Using UPET 0.3.1 with PET-MAD-S 1.6, we search for the biaxial strain in the (001) plane at which the density of AlGaAsP (Pmm2) equals 3.958 g/cm³ within 0.009 g/cm³. The set of available settings is limited to -3, -2, -1 and 0 %.

A first run at -1 % yields 3.934 g/cm³. Our value is too low. It is known that stretching a crystal usually lowers its density, so the search continues with -3 %. This gives 4.025 g/cm³. Between -3 % and -1 % lies the target, so we run at -2 % and get 3.978 g/cm³. Neither -2 % nor -1 % gives a result within the tolerance, even though the target of 3.958 g/cm³ lies between them and they are adjacent settings. The closest result is that of -2 %, namely 3.978 g/cm³, and a linear estimate places the target at about -1.5 %.